The aim is to identify which of 13 crystals that contain tantalum has a formation energy of −1.737 eV/atom within 0.050 eV/atom. Candidates are calculated one after another with PET-OMAD-S in UPET. The following table gives the known mean atomic mass of every candidate.

| candidate | structure | mean atomic mass (u) |
|---|---|---|
| HfTaCN | R3m | 96.36 |
| Ta3P2C | R32 | 102.80 |
| Ta3As5 | Pmmm | 114.68 |
| HfTi2TaN4 | P3m1 | 63.90 |
| TaNbW2Si8 | Cmm2 | 72.18 |
| TaNbSb2 | P1 | 129.34 |
| TaNbSe3 | P2_1/m | 102.15 |
| TaNb2C3 | P-6m2 | 67.13 |
| Ta8Au | I4/mmm | 182.73 |
| HfTi2TaSi4 | Pmmm | 70.94 |
| TiTaWC3 | I4mm | 74.78 |
| TaAsP | P2/m | 95.62 |
| TiTaMo | Imma | 108.26 |

In earlier results for crystals that contain tantalum, the formation energy is mostly higher when the mean atomic mass is higher. The selection of candidates is based on this. As the first candidate, HfTaCN is calculated, and its formation energy comes out as −1.274 eV/atom. This result is above the target, so a crystal with a lower mean atomic mass is taken next: TaNb2C3, whose mean atomic mass is 67.13 u. It gives −0.255 eV/atom. The result for TaNb2C3 moved away from the target, contrary to the rule of thumb, which shows that the mean atomic mass is not the only factor. The search is continued. A lower mean atomic mass is sought in the next candidate because the last result lies above the target. This leads to HfTi2TaN4, with 63.90 u, which gives −1.740 eV/atom. The search ends here, since this crystal reaches the target of −1.737 eV/atom within the tolerance after three runs.